Tuning the mean nearest-neighbour distance of Mg2Si (antifluorite) by strain along [110] under uniaxial stress

At which strain along [110] under uniaxial stress does the mean nearest-neighbour distance of Mg2Si (antifluorite) come to 2.7300 Å, within 0.0020 Å? We answer this with calculations using r2SCAN in VASP. Runs are possible only at -2.25, -1.5, -0.75 and 0 %, and the search therefore stays within this set.

The first run, at 0 %, gives 2.7401 Å.

So far the value is too high. We know that stretching a crystal usually moves its atoms apart. The next run therefore uses −0.75 % and returns 2.7288 Å.

This is close enough to the target of 2.7300 Å, and the protocol ends after two runs.

The runs bracket 2.7300 Å, and interpolation places it at approximately −0.670 %.